## Finding the share of S replaced by Se at which SnS (Pnma) reaches a given mean nearest-neighbour distance

At which share of S replaced by Se does the mean nearest-neighbour distance of SnS (Pnma) reach 2.6780 Å, within 0.0060 Å? rev-vdW-DF2 calculations in VASP answer this. Calculations are available only at the following settings: 0, 37.5, 62.5, 87.5 and 100 %.

At 87.5 %, the first run yields 2.7467 Å.

A second run is needed to find the direction, since the value is too high. At 37.5 % it gives 2.6804 Å. With this value inside the tolerance, the search is complete after two runs.